How to screen crystals that contain germanium for a target mean nearest-neighbour distance

Using WC in SIESTA, we will calculate the mean nearest-neighbour distance of 11 crystals that contain germanium one by one until we find one at 1.91 Å, allowing a deviation of 0.04 Å. To guide the choice, the table below gives the known mean atomic mass for every candidate.

```
candidate    structure  mean atomic mass (u)
Si3GeO8           Immm                    24
SrGe4           I4/mmm                    76
Ge2Sn5C3          P3m1                    77
Si7GeSn4            Cm                    62
TiGe3O8           P3m1                    33
HfSiGe            C2/c                    93
MgGe3O4         P2_1/m                    38
Ca2LaGeP          P4mm                    65
Sc2GeTe2Se2       Imm2                    82
ScVGe2          Pmn2_1                    60
Zr2SiGeO8          I-4                    34
```

What do earlier results for crystals that contain germanium tell us? Mostly, a higher mean atomic mass goes together with a larger mean nearest-neighbour distance, and we will let this guide the choice.

The first candidate is Si7GeSn4, and its mean nearest-neighbour distance comes out as 2.47 Å. Because the result is too high, we choose Zr2SiGeO8, whose mean atomic mass of 34 u is lower. Its result is 1.80 Å. Using a straight line through the two latest results, the estimate is a mean atomic mass of about 39 u. Of the candidates left, MgGe3O4 (38 u) is closest, and its result is 1.98 Å. After three runs, it is time to take stock. The rule behind the search, together with the results we have, places the wanted mean atomic mass between 34 u and 38 u. No candidate that is still untried lies in that range. Of everything computed, MgGe3O4 came nearest, at 1.98 Å.